Finding the strain along [0001] under uniaxial stress at which Li2V3MnO8 (R3m) reaches a target effective electron mass

Using VASP with revTPSS, the search determines the strain along [0001] under uniaxial stress at which the effective electron mass of Li2V3MnO8 (R3m) equals 1.850 mₑ, within a tolerance of 0.005 mₑ. The geometries entering the workflow had already been relaxed using PBE, not the method of the property calculations. No runs can be made between the listed settings, which are -1.5, -1, -0.5 and 0 %.

A first calculation at 0 % yields 1.886 mₑ.

With the starting setting at the edge of what is available and its result above the target, the search can only proceed in one direction. It moves to −0.5 %, where the calculation returns 1.853 mₑ.

Since the result falls inside the tolerance, the search is complete after two runs.